# Selecting among crystals of space group Cm by band gap

The question is which of 11 crystals of space group Cm has a band gap of 1.67 eV, within 0.10 eV. The band gap is calculated for one candidate at a time, with revTPSS in VASP. The geometries come from an earlier relaxation with PBEsol, a separate method.

The mean atomic mass of all candidates is already available. It is listed below.

```
candidate     mean atomic mass (u)
In2SiGeO7                       40
Fe3Cu3Se4                       67
Ta3AlSi2C5                      62
Hg4Pb4SeS7                     121
AlGaIn2O6                       42
ScAl3Ga2N6                      29
Ge3Sn2Te3Se2                   100
MnCdSe2                         81
Y2Sc3AlN6                       35
Sc3GaIn2N6                      43
In5SbAs4                       100
```

We use a rule from earlier results for crystals of space group Cm. In these crystals, the band gap mostly falls as the mean atomic mass rises. So a higher mean atomic mass points to a smaller band gap. The first crystal tried is Ta3AlSi2C5. The result is 0.00 eV. The result is too low. The search moves to a lower mean atomic mass. The next candidate is ScAl3Ga2N6, at 29 u. It yields 3.09 eV. By a straight line through the last two results, the target lies near a mean atomic mass of 44 u. We take Sc3GaIn2N6, whose mean atomic mass of 43 u is closest among those left. It gives 1.61 eV. This crystal meets the target within the tolerance. No further candidates are needed.